Screening crystals that contain nickel for a specified mean nearest-neighbour distance

Out of 12 crystals that contain nickel, I looked for one with a mean nearest-neighbour distance of 2.60 Å, within 0.02 Å. Each candidate was calculated in turn using PET-OMat-S in UPET. For each candidate, the known mean atomic mass is shown in the table below.

| candidate | mean atomic mass (u) |
|---|---|
| Ni3PtSi3Ge (Pm) | 66 |
| Zr2Hf4Ni3Pt3Ge6 (Pmm2) | 116 |
| Hf3Co4Ni2Si6 (C2/m) | 70 |
| Fe8Co7Ni (P4/mmm) | 57 |
| NiPt3Si3Ge (Pm) | 100 |
| NiCu3Se2S2 (Cmm2) | 59 |
| La2TiNiO6 (Fm-3m) | 48 |
| Ti2CrNiO6 (R3) | 30 |
| FeNi2Sb (Heusler) | 74 |
| NiCuAuPt (Pmm2) | 129 |
| Ni2Ge (Pnma) | 63 |
| ZnGa4Ni (C2/m) | 67 |

For crystals that contain nickel, earlier results suggest that a higher mean atomic mass usually goes with a larger mean nearest-neighbour distance. This trend helped to decide which candidate to try next.

I began with Ni3PtSi3Ge, which gives 2.34 Å.

The result falls short of the target, so NiPt3Si3Ge was chosen for its higher mean atomic mass (100 u). It gives 2.40 Å.

Since the result is too low, I moved to NiCuAuPt, whose mean atomic mass is higher at 129 u, and this gives 2.65 Å.

The last two results give a linear estimate of about 123 u for the mean atomic mass. Among those left, Zr2Hf4Ni3Pt3Ge6 comes nearest at 116 u, and its result is 2.60 Å.

This is within the tolerance, so this crystal is the one that was being looked for.